Matching a band gap specification within crystals of space group P2_1

To find which of 8 crystals of space group P2_1 reaches a band gap of 0.685 eV (within 0.030 eV), candidates were run one by one with LDA in GPAW. Prior to the calculations, each structure was relaxed with rev-vdW-DF2. Already available for all candidates is the mean atomic mass, shown below.

```
candidate  mean atomic mass (u)
Ge4Se3S                    69.9
GaAsP2S6                   39.9
GaAsP2Te6                  97.2
GeSn3O4                    61.6
GaAsP2Se6                  68.0
Pd2Se3S                    80.3
PdPtSe3S                   95.1
PdPtTeSe3                 111.0
```

Within crystals of space group P2_1, the mean atomic mass and the band gap have tended to move in opposite directions: those with a higher mean atomic mass mostly have a smaller band gap. This informs the choice.

A first calculation for PdPtSe3S returns 0.195 eV. Since the result falls short, Ge4Se3S is chosen for its lower mean atomic mass of 69.9 u. Result: 0.697 eV. Since this crystal fits, the search stops after two runs.